The question here is which share of Na replaced by Li gives NaBr (rock salt) a mean nearest-neighbour distance of 2.698 Å, within 0.010 Å, and we settled it with PBE+D3(BJ) calculations in SIESTA 5.4.2. Calculations are available only at 0, 25, 50, 75 and 100 %, so the answer is limited to these settings.

A first calculation at 75 % yields 2.779 Å. As the result is too high and the direction is not yet known, a second run at 100 % followed, giving 2.701 Å. This meets the target: at 100 % the value is 2.701 Å, after two runs in total.